## Share of Cu replaced by Pt required for a target mean nearest-neighbour distance in LaCu5 (P6/mmm)

The aim is the share of Cu replaced by Pt at which LaCu5 (P6/mmm) has a mean nearest-neighbour distance of 2.5945 Å, within 0.0090 Å. Runs with r2SCAN in VASP are used to find it. Runs are available only at 0, 40, 60, 80 and 100 %.

The search starts at 80 %, which gives 2.6995 Å.

The value is above the target. To find the direction, a second run is made at 60 %, giving 2.6787 Å.

The change was in the right direction but too small. Going further, to 0 %, gives 2.5965 Å.

The target of 2.5945 Å is met within the tolerance, and the search is complete.